# Finding a crystal with the wanted band gap among crystals that contain lanthanum

We look for a crystal with a band gap of 2.141 eV, give or take 0.100 eV, among 13 crystals that contain lanthanum. The band gap is computed for one candidate after another, with optB88-vdW in SIESTA 5.4.2. We already have the mean nearest-neighbour distance for all candidates from earlier calculations. Here they are:

```
candidate	structure	mean nearest-neighbour distance (Å)
LaAuO2	Pnnm	2.16
La3In4Ge	I4/mcm	3.07
LaTaN2O	Fmmm	2.16
LaSCl	P4/nmm	2.92
La2ScAlO6	R-3	2.05
Sr2LaNbO6	Fm-3m	2.24
LaTaO4	I-4m2	2.05
KLaHfTiO6	Pmm2	2.12
LaIr3Si2	P6/mmm	2.61
LaCd	CsCl type	3.38
La2Zn3Pt3	Amm2	2.74
LiLaH2F2	R3m	2.09
Ba2LaRuO6	R-3	2.18
```

For crystals that contain lanthanum, earlier calculations suggest that the mean nearest-neighbour distance and the band gap tend to move in opposite directions: a larger mean nearest-neighbour distance mostly means a smaller band gap. That guides which candidate to try. The search begins with LaTaN2O. Its band gap is 0.653 eV. Too low a value calls for a smaller mean nearest-neighbour distance. The candidate La2ScAlO6, with 2.05 Å, is calculated next and gives 4.264 eV. Following a straight line through the two latest results, we aim for a mean nearest-neighbour distance of about 2.11 Å. That points to KLaHfTiO6 (2.12 Å), which gives 2.163 eV. That fits the target of 2.141 eV, so this crystal is the answer.